Among 16 crystals that contain platinum, we look for one with a Young's modulus within 6.0 GPa of 83.0 GPa. Calculations with SevenNet-l3i5 in SevenNet 0.13.0 are run for one candidate at a time. Earlier calculations give the volume per atom of each candidate, as listed in the table below.

```
candidate           volume per atom (Å³)
Co2CuPt (P2/m)                      12.5
Pd3Pt3Si2 (Pmmm)                    14.8
Ti2NiPt3Si2 (Pm)                    15.3
Al5NiPt4 (P3m1)                     16.9
PtPb2 (P31m)                        27.2
MnCoNiPt (Pmmm)                     12.7
PtRhRu2 (I4/mmm)                    14.5
PdPtGe2 (Pmc2_1)                    16.8
MnAl5Co2NiPt (Pm)                   12.6
PdPtTe4 (C2/m)                      25.7
Al2Cu2Pt (R3m)                      14.1
Cu3Pt3SnSb (Pmm2)                   15.9
Fe6Co2NiPt3 (Amm2)                  12.7
PtSi5SnC5 (P3m1)                    12.6
PdPtSiGe (Pm)                       16.1
CoPtSi2 (Pmn2_1)                    13.5
```

Earlier results for crystals that contain platinum show that those with a larger volume per atom mostly have a lower Young's modulus. This guides the choice. The search starts with PtPb2, which gives 22.9 GPa. This is too low, so the next candidate should have a smaller volume per atom: PdPtTe4, with 25.7 Å³. It gives 47.1 GPa. Too low. A smaller volume per atom should help, so the next candidate is Al5NiPt4, with a volume per atom of 16.9 Å³. It gives 55.2 GPa. The value falls short of the target, which points to a crystal with a smaller volume per atom. Pd3Pt3Si2 has 14.8 Å³, and its calculation gives 136.2 GPa. A linear estimate based on the last two results points to a volume per atom of about 16.2 Å³. We take PdPtSiGe, whose volume per atom of 16.1 Å³ is closest among those left, and get 80.7 GPa. Since this result lies within the tolerance, this crystal is the one sought.